This entry records a search for the shear strain between [010] and [100] at which Ti2TaPd3Si3 (Amm2) attains a mean nearest-neighbour distance of 2.495 Å to within 0.001 Å, using MACE-MPA-0 in MACE. Calculations for this entry are available only at 0, +1.5, +3 and +4.5 %.

The search begins at 0 %, where the result is 2.507 Å. Too high at the extreme setting, so the next run moves inward. At +3 % the result is 2.500 Å. By a linear estimate from the last two runs, the target should lie near +5.1 %. Using the closest available setting, +4.5 %, gives 2.495 Å. The result lies within the allowed deviation from the target, so the search ends after three runs.

For reference, every run mentioned so far appears below, in the sequence in which it was performed.

```
strain (%)	mean nearest-neighbour distance (Å)
0	2.507
3	2.500
4.5	2.495
```